Lattice parameter a of Y3AlO6 (R3) versus pressure: search for a target value

For Y3AlO6 (R3), the pressure giving a lattice parameter a of 5.4522 Å (within 0.0030 Å) is determined by PBEsol calculations in VASP. The available settings are limited to 0, 3, 6, 9 and 12 GPa.

A first run at 0 GPa gives 5.5201 Å. Because pressure usually shortens the lattice parameters, a value that is too high points to the next setting, 6 GPa. It gives 5.4802 Å.

By linear estimate from the last two runs, the target lies at about 10.2 GPa. The run at 9 GPa, the nearest setting available, gives 5.4654 Å. Fitting a straight line to the last two runs puts the target near 11.7 GPa. At 12 GPa, the nearest available setting, the result is 5.4521 Å. This lies within the tolerance, and the search is complete.